This search aimed to find the strain along [0001] under uniaxial stress that brings the mean nearest-neighbour distance of CoNi4Si10 (R-3m) to 2.3324 Å, within 0.0007 Å. All runs used MACE-MPA-0 in MACE 0.3.16. Only the settings -2.25, -1.5, -0.75 and 0 % were available for the runs.

At 0 %, the first calculation gave 2.3346 Å.

Because stretching a crystal usually moves its atoms apart and the last result was too high, the next setting followed directly: -0.75 %. Its run gave 2.3310 Å. Neither -0.75 % nor 0 % gave a result within the tolerance, although 2.3324 Å lay between their results and no setting exists between them. The nearer one was -0.75 %, at 2.3310 Å. Interpolating linearly gave roughly -0.46 % for the target.